Data on FeS2 (Pnnm): biaxial strain in the (001) plane and the resulting strain normal to the plane

The strain normal to the plane of FeS2 (Pnnm) is to be brought to 0.793 %, within 0.100 %, by adjusting the biaxial strain in the (001) plane. Each setting is calculated with PET-OMAD-S using UPET 0.3.1. Calculations are available only at the following settings: -2, -1, +1 and +2 %.

The search begins at -1 %, which gives 0.550 %.

As the result to date is too low, and because a crystal that is stretched in a plane usually gets thinner across it, the search moves to -2 %. This gives 1.119 %. No setting meets the tolerance. The neighbouring settings -2 % and -1 % give results on either side of the target of 0.793 %, but neither is close enough. The nearer is -1 %, at 0.550 %, and linear interpolation between the two places the target at about -1.4 %.